This section determines, by calculation with PBEsol in GPAW, the biaxial strain in the (100) plane that gives MnFeGe4 (I422) a strain normal to the plane of -0.443 % to within 0.090 %. At settings other than -2, -1, +1 and +2 %, no runs could be done.

A first run is made at -1 %. It gives 0.456 %.

The current result is too high, and a crystal that is stretched in a plane usually gets thinner across it. This fixes the side on which the next setting is chosen. At +1 % the calculation gives -0.433 %. With this value the tolerance is met, and the search is complete.